I wanted to find which of 11 films with (010) faces has a minimum direct gap of 1.747 eV, within 0.100 eV, calculating the minimum direct gap for one candidate at a time with r2SCAN in VASP. The mean nearest-neighbour distance of each candidate is known from earlier calculations and is listed below.

```
candidate        crystal structure    film  mean nearest-neighbour distance (Å)
Al2PN(010)                      Cm   5.2 Å                                1.951
Ga4InP5(010)                    Cm   7.8 Å                                2.350
Cd3SeS2(010)                  Imm2  12.6 Å                                2.524
MgZnO2(010)                     Cm   8.2 Å                                1.920
SnSiO4(010)               P2_12_12   9.8 Å                                1.759
Si2N2O(010)                 Cmc2_1   8.3 Å                                1.641
TiO2(010)                     Pbca   4.6 Å                                1.826
Ga3InAs2P2(010)                 Cm   6.0 Å                                2.386
Al2GaInSb4(010)                 Cm   6.6 Å                                2.680
Y2O3(010)                     Pccn   6.1 Å                                2.211
MgZn2O3(010)                  Imm2  19.4 Å                                1.945
```

I guide the choice by a trend seen in earlier results for films with (010) faces: those with a larger mean nearest-neighbour distance mostly have a smaller minimum direct gap.

I started with SnSiO4(010) and obtained 2.567 eV. The result is above the target. Next came Al2PN(010), with a larger mean nearest-neighbour distance of 1.951 Å, which gave 2.342 eV. A straight line through the last two results puts the target at a mean nearest-neighbour distance of about 2.459 Å. Of the remaining candidates, Cd3SeS2(010) comes nearest (2.524 Å), and it gave 1.680 eV. This is the crystal the search was meant to find, and no further candidates need checking.